Runs with PBEsol in the unnamed plane-wave code are used to locate the biaxial strain in the (001) plane at which the density of SiGe (zinc blende) equals 3.96 g/cm³, within 0.01 g/cm³. Only the following settings are open for runs: -1, -0.5, 0, +0.5 and +1 %.

At +0.5 % the first run gives 3.91 g/cm³. With the value too low, 0 % is taken next, since stretching a crystal usually lowers its density. Obtained: 3.93 g/cm³. Same direction, further: run at −0.5 %, giving 3.96 g/cm³. That meets the target 3.96 g/cm³ within tolerance. Search stopped after three runs.